Goal: a band gap of 2.0 eV, within 0.1 eV, among 13 crystals that contain titanium. Candidates are calculated singly with LDA+U in Quantum ESPRESSO. The structures used here come from an earlier relaxation with PBE. Each candidate comes with its mean atomic mass, which is already known:

```
candidate   structure  mean atomic mass (u)
Sr2TiSnO6       Fm-3m                  43.8
BaTiSnPbO6       Imm2                  60.7
TiSi2O6            C2                  22.2
ZrHfTi2S8        Cmm2                  51.8
Ti2SnPb3O9         Pm                  65.3
BaSrZrTiO6       Pmmm                  46.0
ZrHfTi2Se8       Cmm2                  83.1
ZrHfTi2O8        Cmm2                  41.1
TiSnPb2O6         R3m                  67.7
KLaTi2O6         Amm2                  37.0
Ba3Ti2SnO9       Amm2                  51.4
SrTiSnPbO6        R3m                  55.7
TiSnPb2O6        I4mm                  67.7
```

Earlier results hold a useful trend for crystals that contain titanium. Their band gaps mostly fall as their mean atomic masses rise, so a higher mean atomic mass points to a smaller band gap, and this guides the choice.

The first candidate is TiSi2O6, with a band gap of 4.3 eV.

Above the target: the next choice is SrTiSnPbO6, with a higher mean atomic mass of 55.7 u, giving 2.7 eV.

This is too high, so the next candidate has a higher mean atomic mass: Ti2SnPb3O9, at 65.3 u. It gives 2.0 eV.

The search ends with Ti2SnPb3O9, whose value of 2.0 eV meets the target of 2.0 eV.